### Tuning the minimum direct gap of Si2N2O (Cmc2_1) by strain along [100] under uniaxial stress

This section determines, by calculation with WC in GPAW 26.7.0, the strain along [100] under uniaxial stress that gives Si2N2O (Cmc2_1) a minimum direct gap of 5.156 eV to within 0.020 eV. Before these calculations, the structures were relaxed with LDA. At settings other than -2, -1, 0, +1 and +2 %, no runs could be done.

The first run, at 0 %, gives 5.115 eV. This value is too low. Since a single run does not indicate in which direction to proceed, a second run is made at -1 %. It gives 5.190 eV. The search ends without a setting that satisfies the tolerance. The results for -1 % and 0 %, which are neighbours in the available range, enclose the target of 5.156 eV. The closer one belongs to -1 % and equals 5.190 eV. The linear estimate for the target is -0.5 %.